**Finding the pressure for a set change in volume per atom in Ga3AsP2 (P3m1)**

At which pressure does the change in volume per atom of Ga3AsP2 (P3m1) come to -5.3 %, within 0.4 %? Calculations with PBEsol in VASP answer this. Runs are possible at 2, 4, 6 and 8 GPa only.

The first run, at 4 GPa, gives -4.4 %. That exceeds the target. To learn which way to go, a second run at 8 GPa follows and returns -8.0 %.

The runs at 4 GPa and 8 GPa enclose the target. A run at 6 GPa, between them, gives -6.3 %. The search ends without a match. The results for 4 GPa and 6 GPa, two adjacent settings, enclose -5.3 % but both miss the tolerance. Of the two, 4 GPa comes closest with -4.4 %. Interpolating linearly between them gives an estimate of about 4.9 GPa.

All runs appear below in the sequence in which they were carried out.

```
pressure (GPa)	change in volume (%)
4	-4.4
8	-8.0
6	-6.3
```